Search across 16 crystals with the cubic Laves structure. Target transverse speed of sound: 4.6 km/s ± 0.1 km/s. Each candidate is run with PET-MAD-S 1.6 in UPET 0.3.1.

Mean atomic mass, already available, per candidate:

| candidate | mean atomic mass (u) |
|---|---|
| BaPt2 | 175.8 |
| SrPt2 | 159.3 |
| NbZn2 | 74.6 |
| NaAu2 | 139.0 |
| CaPd2 | 84.3 |
| YPt2 | 159.7 |
| LaRh2 | 114.9 |
| MgAg2 | 80.0 |
| ZrAl2 | 48.4 |
| Au2Bi | 201.0 |
| TaNb2 | 122.3 |
| V2W | 95.2 |
| Au2Pb | 200.4 |
| TaV2 | 94.3 |
| CdPd2 | 108.4 |
| SrPd2 | 100.2 |

For crystals with the cubic Laves structure, a higher mean atomic mass has mostly gone with a lower transverse speed of sound in earlier results. That trend steers the selection.

First candidate: SrPd2. Transverse speed of sound: 1.9 km/s.

Result too low. Next candidate ZrAl2, mean atomic mass 48.4 u, lower than before. Result 4.6 km/s.

That matches the target of 4.6 km/s, so this crystal is the answer. Search closed after two runs.